## The density of crystals that contain silicon and a search for a target value

Using UPET 0.3.1 with PET-OMat-S, the density is calculated for one candidate at a time, to find which of 12 crystals that contain silicon has a value of 9.735 g/cm³, within 0.200 g/cm³. Each candidate's mean atomic mass is known in advance and appears in the table below.

| candidate | structure | mean atomic mass (u) |
|---|---|---|
| ZrTiSi2 | Pmc2_1 | 49 |
| MnSi2 | P4/mmm | 37 |
| Si2C3 | R3m | 18 |
| Mn2CoSi | F-43m | 49 |
| SiGe2Pb | P1 | 95 |
| CoReSi2 | P2_1 | 75 |
| Si9C | I-4 | 26 |
| Co3PdSi3Ge | Pm | 55 |
| Si2Ge3Sn3 | Fmm2 | 79 |
| Si3N4 | P31c | 20 |
| MgCo6Si5Ge | P-6m2 | 45 |
| ZrMoSi3Ge | Amm2 | 57 |

Among crystals that contain silicon, a higher mean atomic mass has mostly been found together with a higher density in earlier results, so this helped decide which candidate to try next.

For the first candidate, Mn2CoSi, the calculated density is 7.332 g/cm³. The value is too low. The next choice is therefore CoReSi2, which has a higher mean atomic mass of 75 u, and its result is 9.869 g/cm³. This is within the tolerance of the target, so this crystal is the one that was looked for.